We seek, among 10 crystals that contain sulfur, a crystal whose minimum direct gap equals 1.08 eV to within 0.10 eV, calculating the minimum direct gap of each candidate in turn with VASP using TPSS. Before these calculations, all structures were relaxed using r2SCAN.

The table below gives the mean atomic mass of each candidate, which is known beforehand.

\begin{tabular}{lrr}
\hline
candidate & structure & mean atomic mass (u) \\
\hline
KAlTeS & Pmm2 & 56 \\
HfSnS4 & P-4m2 & 71 \\
TiSnS4 & P-4m2 & 49 \\
CsCSN & Pnma & 48 \\
InAgS2 & I-42d & 72 \\
HfP2S6 & Fdd2 & 48 \\
ScGe3H3S6 & R3m & 35 \\
Mg3ZnS4 & P3m1 & 33 \\
NaAlTeS & Pmm2 & 52 \\
Cd3TeSeS & Imm2 & 96 \\
\hline
\end{tabular}

Earlier results for crystals that contain sulfur show that those with a higher mean atomic mass mostly have a smaller minimum direct gap, and this trend guided the choice of candidates.

The search starts with HfP2S6, for which the calculation gives 2.52 eV. Too high a result leads next to HfSnS4, whose mean atomic mass of 71 u is higher, and the calculation gives 1.25 eV. Joining the last two results by a straight line suggests a mean atomic mass near 74 u. The nearest remaining candidate is InAgS2, with 72 u, for which the result is 0.55 eV. Taken together, the results obtained so far and the rule that guided the search place the desired crystal at a mean atomic mass between 71 u and 72 u, yet none of the untried candidates falls within that window. The closest value came from HfSnS4, at 1.25 eV.